**Crystals of four elements screened by effective electron mass**

The task: among 10 crystals of four elements, find one whose effective electron mass is 0.44 mₑ, within 0.03 mₑ. We run r2SCAN in VASP 6.6.1 for one crystal at a time. Earlier calculations give the band gap of each candidate. Here they are.

```
candidate   structure  band gap (eV)
ZrHfSn2O8        P2_1            3.3
CaCdHg6S8       P-42m            0.5
Al4As2PN          I-4            1.3
Zr2NiPtGe2      P-4m2            0.5
Li2NbSbO6        P4/m            2.2
ZnAg2SiTe4        I-4            1.1
Sr2AlSbO6       Fm-3m            3.0
LaYAl2O6        P-3m1            4.2
BaZrAl2O6      P2_1/c            4.6
Zn3HgTe3Se         Cm            0.7
```

Earlier results for crystals of four elements show that those with a larger band gap mostly have a larger effective electron mass. We use this to guide the choice. We start with ZnAg2SiTe4. The result is 0.11 mₑ. The result is too low. We move to a larger band gap and take Sr2AlSbO6 (3.0 eV). It gives 0.32 mₑ. The linear estimate from the last two results is a band gap of about 4.1 eV. LaYAl2O6, at 4.2 eV, is the nearest one left. Its result is 0.41 mₑ. That is close enough to 0.44 mₑ. This crystal is the one we wanted.